We determine the biaxial strain in the (001) plane at which the mean nearest-neighbour distance of CaF2 (fluorite) reaches 2.40 Å to within 0.01 Å, using PBEsol calculations performed with VASP 6.6.1. Runs could be performed exclusively at 0, +1.5, +3 and +4.5 %, and no intermediate settings were considered.

At +1.5 %, the first result is 2.37 Å.

The current value is too low. As stretching a crystal usually moves its atoms apart, the appropriate next setting is +4.5 %, for which the calculation returned 2.40 Å.

With this result inside the tolerance, the search is complete after two runs in total.